We look for a crystal among 10 crystals of 5 elements whose density is 3.79 g/cm³, to within 0.10 g/cm³. Each candidate is calculated separately with r2SCAN+D4, using the unnamed plane-wave code. The following table gives the known mean atomic mass of the candidates.

```
candidate	mean atomic mass (u)
HC5SIO (P2_1/c)	26.22
AlGa2Tl3TeSe5 (Cm)	108.50
Cd3Hg3Te3SeS2 (Cm)	122.07
AlGa2Cd3Bi3Te3 (Cm)	126.12
H3C4S2NO (P-1)	13.20
Al2In4SbAs3P2 (P1)	76.81
MgZnGaAgS4 (I-4)	49.44
HgH4C3NCl2 (P-1)	29.60
Mg3Zn2CdSe3S3 (P31m)	54.10
AlGa2Cd3Bi3Te3 (Cc)	126.12
```

Previous results for crystals of 5 elements suggest a rule we can use here: a higher mean atomic mass mostly comes with a higher density. We pick candidates accordingly.

Run 1: H3C4S2NO, which gives 1.78 g/cm³. We are below the target and go to a higher mean atomic mass: the calculation for Mg3Zn2CdSe3S3, with a mean atomic mass of 54.10 u, yields 3.83 g/cm³. The search is complete: this is the crystal we were after, found after two runs.